Candidates: 11 crystals of four elements. The minimum direct gap of each is calculated in turn with PBE in GPAW 26.7.0 until one reaches 2.8 eV within 0.1 eV. The geometries used here come from an earlier relaxation with PBEsol. The mean atomic mass of each candidate is already known and is listed below.

| candidate | structure | mean atomic mass (u) |
|---|---|---|
| NaLiNb2O6 | R3 | 31.2 |
| KYTi2O6 | Amm2 | 32.0 |
| TaV2PO10 | P4 | 33.8 |
| Sr2HfSnO6 | P4/mmm | 56.8 |
| MgZn2TeS2 | P3m1 | 57.8 |
| BeCd3Se2S2 | P3m1 | 71.0 |
| Ba2CaWS6 | I4/m | 69.1 |
| AlGaSbAs | R3m | 73.3 |
| BaHfAl2O6 | P2_1/m | 46.6 |
| YInH6O6 | P-6 | 21.8 |
| Al2GaB3N6 | Cm | 20.0 |

Earlier results for crystals of four elements show that a higher mean atomic mass mostly goes with a smaller minimum direct gap. This guides the choice among crystals of four elements.

The search starts with NaLiNb2O6, which gives 3.2 eV. The last value is too high. Moving to a higher mean atomic mass, the next candidate is TaV2PO10, with 33.8 u. It gives 1.5 eV. The result is below the target, so the next candidate has a lower mean atomic mass: KYTi2O6, at 32.0 u. It gives 2.8 eV. This crystal meets the target of 2.8 eV within tolerance. The search ends after three runs.